# Adjusting the strain normal to the plane of MnIr3 (P6_3/mmc) by varying the biaxial strain in the (001) plane

Target: a strain normal to the plane of 0.55 % for MnIr3 (P6_3/mmc), within 0.10 %, reached by adjusting the biaxial strain in the (001) plane. Method: PET-OMat-S, in UPET. The possible settings for a run are limited to -2, -1, +1 and +2 %, so the answer has to be found among these values.

We begin at +1 %, which yields −0.60 %. So far the result is too low. It is known that a crystal that is stretched in a plane usually gets thinner across it. The search therefore continues with −1 %, and the calculation returns 0.58 %. That is within the tolerance, and no further run is needed.